The aim here is to find the share of C replaced by B that gives Hf2Nb4C5 (C2) a Young's modulus of 293.42 GPa, within 4.00 GPa. All runs use PET-OMat-S, in UPET. Runs are available only at 0, 40, 60, 80 and 100 %.

Starting at 80 %, the value is 326.39 GPa.

The result is too high, but one run cannot show which way to move. A second run at 100 % gives 295.22 GPa. At 100 %, the value is 295.22 GPa. This meets the target.